Exercise: the band gap of LaScAl2O6 (P-3m1) as a function of the shear strain between [11-20] and [1-100]

Suppose we need LaScAl2O6 (P-3m1) with a band gap of 3.251 eV, within 0.008 eV. Which shear strain between [11-20] and [1-100] achieves this? Calculations with PBEsol in CP2K 2026.2 will tell. All geometries come from an earlier relaxation with r2SCAN. Calculations are available only at the following settings: 0, +1.12, +2.25 and +3.38 %.

Starting at +3.38 %, the calculation yields 3.190 eV. Here the first result is too low, and it came from an extreme setting. That leaves settings on one side only. Taking +1.12 % next, we obtain 3.275 eV.

Fitting a straight line to the last two results puts the target at roughly +1.8 %. Running at +2.25 %, the nearest setting, gives 3.233 eV. No setting meets the target of 3.251 eV. Its value falls between the results for +1.12 % and +2.25 %, which are neighbours, but both miss it. Of the two, +2.25 % comes closest at 3.233 eV, and linear interpolation places the target at about +1.8 %.